## Finding the strain along [110] under uniaxial stress that gives SnO2 (rutile) a chosen maximum zone-centre phonon frequency without LO shift

At which strain along [110] under uniaxial stress does the maximum zone-centre phonon frequency without LO shift of SnO2 (rutile) come to 720 cm⁻¹, within 1 cm⁻¹? I used PBEsol calculations in the unnamed code to find out. The answer has to come from runs at -0.8, 0, +0.8 and +1.6 %, as I cannot run at any other setting.

At 0 %, the first run gives 733 cm⁻¹. Too high, but from one run alone I could not tell which way to move. A second run at +0.8 % gives 726 cm⁻¹. A straight line through the last two runs reaches the target at about +1.49 %. The nearest setting available is +1.6 %, which gives 720 cm⁻¹. With this result the search is finished, after three runs in total.